This part looks for a crystal among 15 sheets that contain indium whose band gap is 0.9 eV, with a tolerance of 0.1 eV. Candidates are calculated one after the other with LDA, using SIESTA. The mean nearest-neighbour distance of each candidate is already known from earlier calculations and is listed in the table below.

| candidate | form | mean nearest-neighbour distance (Å) |
|---|---|---|
| Ga3In3Se4S2 | single layer | 2.4590 |
| InBiTe3 | single layer | 2.9794 |
| InBiTe2S | single layer | 2.8626 |
| GaIn5Te2Se4 | single layer | 2.6400 |
| GaIn2Se3 | single layer | 2.5072 |
| Ga2In6Se3S5 | single layer | 2.4668 |
| In2BrClO2 | single layer | 2.2883 |
| InSbTe3 | single layer | 2.9540 |
| InBiTeSe2 | single layer | 2.8348 |
| GaIn3Se3S | single layer | 2.5097 |
| Ga5InSe4S2 | single layer | 2.4090 |
| InTe | 2 layers | 2.7856 |
| InS | 2 layers | 2.5154 |
| GaIn3Te2Se2 | single layer | 2.6269 |
| In3Se2S | single layer | 2.5754 |

For sheets that contain indium, previous calculations suggest that a larger mean nearest-neighbour distance usually goes together with a smaller value of the band gap. The search made use of this trend.

The first calculation is for Ga3In3Se4S2 and gives 1.9 eV. The value is too high. The next choice is therefore InTe, which has a larger mean nearest-neighbour distance of 2.7856 Å, and its result is 1.0 eV. The result is within the tolerance, which means this crystal is the answer, found after two runs.